For TiSi3O8 (Cmmm), the question is which biaxial strain in the (100) plane gives a minimum direct gap of 1.824 eV, to within 0.010 eV. It is answered with LDA calculations in SIESTA. Before the calculations, the structures were relaxed using PBEsol. The available settings are limited to -2.4, -1.6, -0.8 and 0 %.

The first run, at 0 %, gives 1.595 eV.

Because the opening run sat at an extreme of the range and fell short, the search can move in one direction only. -1.6 % is next and yields 1.747 eV.

By a linear estimate the target lies at about -2.41 %. The nearest setting is -2.4 %, and it returns 1.823 eV.

That meets the target of 1.824 eV within the tolerance, and the search stops after three runs.

The table below gives every run, in chronological order.

| strain (%) | minimum direct gap (eV) |
|---|---|
| 0 | 1.595 |
| -1.6 | 1.747 |
| -2.4 | 1.823 |